Setting the lattice parameter a of NbP (NiAs type) by variation of share of P replaced by O

The question is at which share of P replaced by O the lattice parameter a of NbP (NiAs type) reaches 3.2523 Å, within 0.0050 Å. Calculations with PBEsol in VASP 6.6.1 are used to answer it. Only the settings 0, 5.56, 12.5 and 25 % were available for the calculations.

The first run, at 0 %, gave 3.2726 Å. Because the first run was made at the extreme setting and its result was too high, the search can proceed in one direction only. The run at 12.5 % followed and gave 3.2354 Å. A linear estimate from the last two results places the target near 6.8 %. The run at 5.56 %, the closest setting available, gave 3.2527 Å. The result agrees with the target of 3.2523 Å within the tolerance, so no further runs are needed. The search took three runs.

The table below records each of these runs in the sequence in which it was performed.

\begin{tabular}{lr}
\hline
share replaced (\%) & a (Å) \\
\hline
0 & 3.2726 \\
12.5 & 3.2354 \\
5.56 & 3.2527 \\
\hline
\end{tabular}